We calculate the minimum direct gap of 11 crystals that contain phosphorus one after another, with PW91 in SIESTA, until one lands within 0.100 eV of 1.298 eV. The geometries are those relaxed beforehand with PBE.

The mean atomic mass of every candidate is already known:

<table>
<tr><th>candidate</th><th>structure</th><th>mean atomic mass (u)</th></tr>
<tr><td>Ga4As3P</td><td>R3m</td><td>66.8</td></tr>
<tr><td>Zn2P2O7</td><td>C2/m</td><td>27.7</td></tr>
<tr><td>AlP</td><td>zinc blende</td><td>29.0</td></tr>
<tr><td>AlB2P3</td><td>P3m1</td><td>23.6</td></tr>
<tr><td>SrCd2P2</td><td>P-3m1</td><td>74.9</td></tr>
<tr><td>ZnP2O6</td><td>C2/c</td><td>24.8</td></tr>
<tr><td>AlGa3AsP3</td><td>Amm2</td><td>50.5</td></tr>
<tr><td>GaInP2</td><td>R3m</td><td>61.6</td></tr>
<tr><td>Ga5As2P3</td><td>R3m</td><td>59.1</td></tr>
<tr><td>AlGaBP3</td><td>C222_1</td><td>33.4</td></tr>
<tr><td>CoP2</td><td>P2_1/c</td><td>40.3</td></tr>
</table>

Earlier results for crystals that contain phosphorus show a trend: as the mean atomic mass grows, the minimum direct gap mostly falls. This trend steers the choice of the next candidate.

The first calculation treats SrCd2P2 and yields 0.772 eV. Since the value is too low, we choose Ga4As3P, whose mean atomic mass is lower at 66.8 u. Its result is 0.482 eV. For Ga4As3P, the value moves the wrong way. The mean atomic mass alone does not settle the outcome. Since the value is too low, we choose Ga5As2P3, whose mean atomic mass is lower at 59.1 u. Its result is 0.947 eV. The linear estimate from the last two results is a mean atomic mass of about 53.3 u. The nearest remaining candidate is AlGa3AsP3, at 50.5 u, which gives 1.312 eV. The result matches the target of 1.298 eV within the tolerance. This is the crystal the search looks for.